The task is to find, among 14 crystals that contain bromine, one with a minimum direct gap of 3.21 eV, give or take 0.10 eV. Each candidate is calculated in turn with PBE+D3(BJ) in the unnamed plane-wave code. Each candidate's formation energy is already known from past calculations. The table gathers them in one place.

```
candidate          formation energy (eV/atom)
LiInBr4 (P3m1)                         -0.998
Au2IBr (I4_1md)                        -0.158
TaPBr8 (P2/m)                          -0.778
AgSbBr4 (P3m1)                         -0.507
ZrHfBr8 (P2)                           -1.635
Bi2SBr2O (P-4m2)                       -0.826
LiBiBr2Cl2 (Cmmm)                      -1.287
Sc2Br3Cl3 (R3)                         -2.117
LiAsBr4 (C2/m)                         -1.012
Sb2Br3Cl3 (Pm)                         -0.845
Sc2I3Br3 (R3)                          -1.777
Ir2Br3Cl3 (Pm)                         -0.453
Cd2BrCl3 (P3m1)                        -1.172
Sc2H3Br3 (R32)                         -1.129
```

Among crystals that contain bromine, a higher formation energy usually goes with a smaller minimum direct gap. The search uses this as a guide.

The search opens with Cd2BrCl3. Its minimum direct gap is 2.88 eV. That is too low, so the next candidate should have a lower formation energy. The choice is ZrHfBr8, whose formation energy is -1.635 eV/atom. It gives 2.81 eV. With ZrHfBr8, the value went the wrong way. The formation energy clearly does not tell the whole story. We continue. To bring the result up, a crystal with a lower formation energy is needed, and Sc2I3Br3, with a formation energy of -1.777 eV/atom, gives 2.34 eV. The guide misleads here. The result for Sc2I3Br3 moved away from the target, showing that the formation energy is not everything. We keep going. The next candidate is Sc2Br3Cl3, selected for its lower formation energy of -2.117 eV/atom, since the previous value was too low. Its result is 3.26 eV. This crystal is the one the search was looking for.